### Finding a crystal with a target change in volume per atom among point defects in crystals that contain oxygen

Goal: find, among 14 point defects in crystals that contain oxygen, one with a change in volume per atom of 4.27 % (±0.20 %). Each candidate is calculated in turn with SevenNet-l3i5 in SevenNet.

The distance to the site's neighbours of every candidate is already known from previous calculations:

| candidate | crystal structure | defect | mean distance to neighbours (Å) |
|---|---|---|---|
| ScTaO4 | C2/c | La-doped, cell of 24 atoms | 2.448 |
| WO3 | P6/mmm | 16.7% Ta | 1.979 |
| In2Si2O7 | Fd-3m | H-doped, cell of 44 atoms | 2.008 |
| ZrHf3O8 | P2/m | F-doped, cell of 24 atoms | 2.280 |
| RbSn2P3O12 | R-3 | In-doped, cell of 36 atoms | 2.161 |
| KSnO3 | P4mm | 25% Pb | 2.156 |
| YAlO3 | R-3c | 25% Ba | 2.574 |
| KNb4O5F | P4/mmm | 10% B | 2.152 |
| CaPd3O4 | Pm-3n | N-doped, cell of 32 atoms | 1.966 |
| LiMg6MnO8 | P4/mmm | Cl-doped, cell of 32 atoms | 2.326 |
| YScAlInO6 | R3 | Si-doped, cell of 40 atoms | 1.855 |
| MgZnO2 | Cm | Ga-doped, −1.5% biaxial strain in the (10-10) plane, cell of 36 atoms | 1.888 |
| Sr2HfSnO6 | C2/m | Al-doped, cell of 40 atoms | 1.991 |
| GeO2 | Pbcn | Co-doped, cell of 24 atoms | 1.910 |

The choice uses a trend from earlier results for point defects in crystals that contain oxygen: where the distance to the site's neighbours is larger, the change in volume per atom is mostly larger too.

First up: H-doped In2Si2O7, giving -0.33 %.

As the value fell short of the target, La-doped ScTaO4, whose distance to the site's neighbours is larger at 2.448 Å, was calculated next and gave 5.67 %.

Linear estimate: the target sits at a distance to the site's neighbours near 2.345 Å. Of the remaining candidates, Cl-doped LiMg6MnO8 (2.326 Å) is closest, giving 4.38 %.

It matches 4.27 %, which ends the search after three runs.